At which pressure does the minimum direct gap of BaSeO4 (F-43m) come to 5.43 eV, within 0.01 eV? We answer this with HSE06@PBE calculations in GPAW 26.7.0. The structures used here had been relaxed with PBEsol. At present, runs can be done only at 0, 2.5, 5, 7.5 and 10 GPa.

We start at 5 GPa and obtain 5.38 eV.

This is too low, and one run does not show which way to go, so a second run follows at 2.5 GPa. It gives 5.32 eV.

By a straight line through the last two points, the target lies near 7.1 GPa. At 7.5 GPa, the closest available, the result is 5.42 eV.

That lies within tolerance of the target of 5.43 eV. The search ends after three runs.